The aim of this search is a shear modulus of 26.68 GPa within 3.00 GPa among 12 crystals of space group Cmc2_1. The shear modulus of each candidate was calculated individually with MACE-MPA-0 in MACE.

The mean nearest-neighbour distance of each candidate is known from earlier calculations and is listed below.

\begin{tabular}{lr}
\hline
candidate & mean nearest-neighbour distance (Å) \\
\hline
Cs2TeSe2 & 3.053 \\
Si2N2O & 1.677 \\
Ti2SN2 & 1.976 \\
Mg3TeSe2 & 2.636 \\
Zn3TeO2 & 2.134 \\
BaCa2Bi2 & 3.280 \\
MoAsP & 2.344 \\
Na2GeS3 & 2.414 \\
Ba2MgAs2 & 2.957 \\
LaTaTe4 & 2.826 \\
Ge3N2O3 & 1.884 \\
Sr2YInSe5 & 2.802 \\
\hline
\end{tabular}

For crystals of space group Cmc2_1, earlier calculations show that the shear modulus mostly falls as the mean nearest-neighbour distance rises: a larger mean nearest-neighbour distance usually comes with a lower shear modulus. This guided my choice. The shear modulus of BaCa2Bi2, the first candidate, is 15.70 GPa. Because this is too low, I picked Cs2TeSe2 next, with a smaller mean nearest-neighbour distance (3.053 Å). The calculation yields 5.75 GPa. The result of Cs2TeSe2 departs from the expected trend and moves away from the target, so more than the mean nearest-neighbour distance is involved. The search went on. Since the result falls short of the target, the next candidate has a smaller mean nearest-neighbour distance. I took Mg3TeSe2 (2.636 Å) and obtained 16.02 GPa. A straight line through the last two results puts the target at a mean nearest-neighbour distance of about 2.203 Å. Of the remaining candidates, Zn3TeO2 comes nearest (2.134 Å), and it gives 27.16 GPa. The search therefore ends here, with this crystal as the one sought.